We determine the thickness of a film with (111) faces at which W (bcc) has a mean nearest-neighbour distance of 2.499 Å. The tolerance is 0.008 Å. Calculations use SevenNet-l3i5 as implemented in SevenNet. Calculations are available only at 4.6, 5.5, 6.4 and 7.4 Å.

At 5.5 Å, the first calculation yields 2.598 Å. This value is too high. One run does not show the direction, so we try 6.4 Å. It gives 2.525 Å. The direction is correct and the distance is not yet sufficient. A run at 7.4 Å returns 2.500 Å. The target, 2.499 Å, is thus met within the tolerance. In total the search took three runs.